The aim is a crystal among 9 crystals of space group P1 whose effective hole mass is 0.172 mₑ, within 0.030 mₑ. The effective hole mass is obtained with r2SCAN in VASP 6.6.1 for one candidate after another.

Earlier calculations provide the band gap of all candidates. They are listed here.

\begin{tabular}{lr}
\hline
candidate & band gap (eV) \\
\hline
MgZnCdO3 & 1.5 \\
Zn4Sn4Sb2AsP5 & 0.6 \\
Al2In4SbAs3P2 & 0.8 \\
Rb2Au2ICl5 & 0.6 \\
Ga6In2SbAsP6 & 1.0 \\
MgZnCd2Se4 & 1.6 \\
ZnCd4HgSe5S & 0.9 \\
Be2SiGeAs3P & 0.9 \\
SiGeS3O & 3.2 \\
\hline
\end{tabular}

Earlier results for crystals of space group P1 show that those with a larger band gap mostly have a larger effective hole mass. This trend guided the choice of candidates.

For MgZnCd2Se4, the first candidate, the effective hole mass comes out as 0.341 mₑ.

The result exceeds the target. MgZnCdO3, whose band gap is smaller at 1.5 eV, follows and gives 0.848 mₑ.

Contrary to the rule, MgZnCdO3 leads away from the target. The band gap alone does not decide the outcome, and the search continues. Since the value is above the target, Zn4Sn4Sb2AsP5 is chosen for its smaller band gap of 0.6 eV. Its result is 0.117 mₑ.

With the value too low, the next candidate is Al2In4SbAs3P2, with a larger band gap (0.8 eV). It yields 0.185 mₑ.

This crystal satisfies the target, and no further candidates are needed.